At which share of Ge replaced by Si does the band gap of Ge (P4_32_12) reach 0.4 eV, within 0.1 eV? We answer this with PBE calculations in PySCF. The crystal structures were relaxed beforehand with another method, r2SCAN. The choice is limited to 0, 33.3, 50, 75 and 100 %, the only settings at which runs can be made.

The search begins at 75 %, which gives 1.1 eV. Too high. To learn which way to move, we run a second time at 50 % and get 0.9 eV. Closer, but not there yet, so the next run goes on to 33.3 %: 0.7 eV. A straight line through the last two runs reaches the target at about 8 %. The nearest available setting is 0 %, which gives 0.4 eV. This is within the tolerance, so the search stops here.